# Matching a required Fermi velocity within crystals that contain molybdenum

Among 11 crystals that contain molybdenum, a Fermi velocity of 3.826 ×10⁵ m/s, within 0.200 ×10⁵ m/s, is sought. Each candidate is calculated in turn with LDA in VASP. All calculations used structures relaxed earlier with PBE. The following table gives the known mean atomic mass of each candidate.

| candidate | structure | mean atomic mass (u) |
|---|---|---|
| HfMoN2 | P-6m2 | 75.6 |
| TiMo | Cmmm | 71.9 |
| MoP | WC type | 63.5 |
| TiMoC | P3m1 | 51.9 |
| CoNi2Mo | F-43m | 68.1 |
| NbWMo2 | Cmm2 | 117.2 |
| TaMoN2 | P-3m1 | 76.2 |
| MoSiGe | I4mm | 65.6 |
| TiMoN2 | P-3m1 | 43.0 |
| TiFe2Mo | P4/mmm | 63.9 |
| TaMoCN | P3m1 | 75.7 |

Earlier results for crystals that contain molybdenum show that a higher mean atomic mass mostly goes with a higher Fermi velocity. This guides the choice of candidates.

1. For CoNi2Mo, the first candidate, the Fermi velocity is 1.921 ×10⁵ m/s.
2. The result lies below the target, so TaMoN2 is tried next, as its mean atomic mass is higher (76.2 u). It gives 6.122 ×10⁵ m/s.
3. Drawing a straight line through the two most recent results points to a mean atomic mass of roughly 71.8 u. Among the candidates left, TiMo lies closest, at 71.9 u, and its calculation returned 4.425 ×10⁵ m/s.

No candidate was found for the target of 3.826 ×10⁵ m/s. The expected mean atomic mass lies between 68.1 u and 71.9 u, as set by the results and the search rule, and no untried candidate has a value there. TiMo came closest, with 4.425 ×10⁵ m/s.